For NiB (Cmcm), the pressure giving a lattice parameter a of 2.894 Å, to within 0.002 Å, was sought through a series of calculations with PBEsol in the unnamed plane-wave code. Only the settings 0, 3, 6, 9 and 12 GPa were open to calculation.

A first calculation at 6 GPa yielded 2.867 Å.

The value so far was too low. Since pressure usually shortens the lattice parameters, the next run used 3 GPa, which gave 2.880 Å.

A straight line through the last two runs reached the target at about −0.2 GPa. The nearest available setting, 0 GPa, gave 2.893 Å.

With this value inside the tolerance, the search was complete after three runs.